Adjusting pressure to reach a specified lattice parameter a in Ca3PbO (Pm-3m)

Target: a lattice parameter a of 4.81 Å (tolerance 0.01 Å) for Ca3PbO (Pm-3m), to be reached by adjusting the pressure. Method PBE, code VASP. Runs are possible at 0, 1, 2 and 3 GPa only.

At 3 GPa, the result is 4.79 Å. Because pressure usually shortens the lattice parameters, a value that is too low calls for a move toward 1 GPa. That run gives 4.85 Å. A linear estimate from the last two runs puts the target near 2.3 GPa. The next run is at 2 GPa, the closest setting available, and gives 4.82 Å. This is within the tolerance, and the search ends after three runs.